# Determination of the shear strain between [11-20] and [1-100] at which TiS (NiAs type) attains a prescribed mean nearest-neighbour distance

This problem asks for the shear strain between [11-20] and [1-100] that brings the mean nearest-neighbour distance of TiS (NiAs type) to 2.4506 Å, within 0.0008 Å. Each run is an HSE06 calculation in the unnamed code. A run may be performed at each of the settings 0, +1.5, +3 and +4.5 %, but at no other setting.

The initial calculation at 0 % yields 2.4576 Å. The first run, at the extreme setting, gave a value that was too high, which leaves only one direction open. The run at +1.5 % comes next and yields 2.4526 Å. The last step went in the right direction but not far enough, so the next run is made further on, at +4.5 %. It gives 2.4446 Å. As the target lies between the results at +1.5 % and +4.5 %, a setting between them, +3 %, is tried next. It gives 2.4485 Å. The target of 2.4506 Å lies between the results for +1.5 % and +3 %, which are neighbouring settings, but neither result is within the tolerance. The closer of the two is +1.5 %, with 2.4526 Å. A straight line between the two results reaches the target at about +2.2 %.